### Finding the share of Zn replaced by Cu at which Mg2Zn3CdO6 (Cm) reaches the wanted lattice parameter b

Using MACE-MPA-0 in MACE, we search for the share of Zn replaced by Cu at which the lattice parameter b of Mg2Zn3CdO6 (Cm) equals 3.344 Å within 0.003 Å. At present, runs can be done only at 0, 33.3, 66.7 and 100 %.

Starting at 0 % gives 3.332 Å.

Since the first run, at an extreme setting, came out too low, settings on only one side are left. Next: 33.3 %, giving 3.343 Å.

The result meets the target of 3.344 Å within tolerance, and the search is complete.